The aim is to find the pressure at which Si3Ge (P-4m2) has a volume per atom of 19.7 Å³, to within 0.1 Å³. Calculations were carried out with revTPSS in VASP. Results can be obtained at 0, 1.5, 3 and 6 GPa, but not at intermediate or further settings.

A first calculation at 0 GPa gives a value of 20.4 Å³.

The result up to this point is too high. Given that pressure lowers the volume per atom, the setting 3 GPa is taken next, and it gives 19.7 Å³.

This result is close enough to the target, within the stated tolerance, and the search ends at this point.